### Adjusting shear strain between [110] and [001] to reach a target band gap in InP (zinc blende)

Calculations at the r2SCAN level in VASP 6.6.1 are used here to find at which shear strain between [110] and [001] the band gap of InP (zinc blende) equals 0.97 eV, within 0.01 eV. For now, the runs are limited to the settings 0, +1.2, +2.4 and +3.6 %.

At 0 %, the first result is 1.04 eV. Starting from an end setting gave a result that is too high. The search therefore proceeds in the one direction left open, to +2.4 %, where the result is 0.95 eV. The target lies between the results at 0 % and +2.4 %, so the next run is at +1.2 %, in between. It gives 1.00 eV. At this point the search stops with no setting inside the tolerance. For the neighbours +1.2 % and +2.4 % the results enclose 0.97 eV, and the nearer one is +2.4 %, with 0.95 eV. Drawing a straight line between the two results gives about +1.9 % for the target.